## Choosing the biaxial strain in the (0001) plane that gives TlBiSe2 (R-3m) a wanted in-plane stress

The task is to find the biaxial strain in the (0001) plane that gives TlBiSe2 (R-3m) an in-plane stress of −1.21 GPa. The result may differ from the target by 0.10 GPa. Each run uses PET-OMAD-S in UPET 0.3.1. Runs can be carried out at -2.4, -1.2, +1.2 and +2.4 % and at no other settings.

The first run is at +2.4 %. It gives 1.13 GPa. At this point the value is too high. The relevant fact is that more stretching needs more tensile stress. This points to +1.2 % as the next setting. The run gives 0.59 GPa. A straight line through the last two runs reaches the target at about −2.8 %. The nearest available setting is −2.4 %. It gives −1.22 GPa. That meets the target of −1.21 GPa. No further runs are needed.